This search covers 14 crystals that contain gallium. We seek a band gap of 1.9 eV within 0.1 eV. Each candidate is calculated in turn with r2SCAN in GPAW. We used structures relaxed with PBEsol.

For each candidate, the known mean atomic mass is given below.

| candidate | mean atomic mass (u) |
|---|---|
| AlGaS3 (C2/m) | 38.6 |
| MgGaInO4 (Imma) | 39.0 |
| AlGa2InO6 (Cm) | 37.7 |
| SrLiGaP2 (I-4m2) | 45.2 |
| BaLiGaP2 (I-4m2) | 55.2 |
| Ga5InP6 (Pmm2) | 54.1 |
| GaInNiTe4 (I-4) | 107.7 |
| Li2GaInTe4 (I-4) | 88.6 |
| AlGa3P4 (P-43m) | 45.0 |
| GaIn3Sb2As2 (Pmm2) | 100.9 |
| ScGa2InN4 (P-42m) | 44.4 |
| GaCuSe2 (P4/mmm) | 72.8 |
| Ga5SbAs6 (P31m) | 76.7 |
| LaMnGa2 (P4/mmm) | 83.3 |

The choice follows a trend from earlier results for crystals that contain gallium: where the mean atomic mass is higher, the band gap is mostly smaller. The search begins with ScGa2InN4, which gives 2.2 eV. Since the value is too high, we try Ga5InP6. Its mean atomic mass of 54.1 u is higher. The result is 1.7 eV. Since this is too low, a crystal with a lower mean atomic mass is taken next: SrLiGaP2, with a mean atomic mass of 45.2 u, which gives 1.0 eV. SrLiGaP2 breaks the rule of thumb. Its result lies further from the target. Other factors besides mean atomic mass matter. The search continues. Since the value is too low, we try AlGa3P4. Its mean atomic mass of 45.0 u is lower. The result is 1.9 eV. AlGa3P4 gives 1.9 eV and so meets the target of 1.9 eV after four runs.